Finding the pressure that gives SiSn3O8 (P2/m) a target volume per atom

The target is a volume per atom of 10.84 Å³ (within 0.05 Å³) for SiSn3O8 (P2/m). Calculations with PBEsol in VASP locate the required pressure. We considered exclusively the values 0, 5, 10 and 20 GPa.

At 10 GPa, the initial calculation yields 10.61 Å³. Because pressure lowers the volume per atom, a result that is too low points to 0 GPa as the next setting. This run gives 11.08 Å³.

Linear estimation from the last two points suggests about 5.1 GPa, so 5 GPa is run next, yielding 10.83 Å³. This value is within the tolerance, and the search stops here after three runs.